Using rev-vdW-DF2 in Quantum ESPRESSO 7.5, we go through 13 crystals of space group R-3m that contain tellurium one by one, looking for a lattice parameter a of 4.36 Å within 0.02 Å. The mean atomic mass of each candidate is known beforehand and is shown below.

| candidate | mean atomic mass (u) |
|---|---|
| GaTe | 98.66 |
| GaPbTe | 134.84 |
| Bi2Te2Se | 150.43 |
| Bi2TeSe2 | 140.70 |
| AlTe | 77.29 |
| Al2GeTe4 | 91.00 |
| PbSb2Te4 | 137.30 |
| ZnTe | 96.49 |
| InTe | 121.21 |
| BTe | 69.20 |
| Bi2TeI | 168.12 |
| SnTe | 123.16 |
| Sc2GeTe4 | 96.13 |

For crystals of space group R-3m that contain tellurium, earlier calculations suggest that the mean atomic mass and the lattice parameter a tend to rise together: a higher mean atomic mass mostly means a larger lattice parameter a. That guides which candidate to try.

1. Our first calculation is for AlTe and gives 4.11 Å.
2. That is too low, so a crystal with a higher mean atomic mass is next: GaTe, whose mean atomic mass is 98.66 u. It gives 4.12 Å.
3. Too low a value calls for a higher mean atomic mass. The candidate SnTe, with 123.16 u, is calculated next and gives 4.35 Å.

This is the crystal we were looking for, so the search stops here.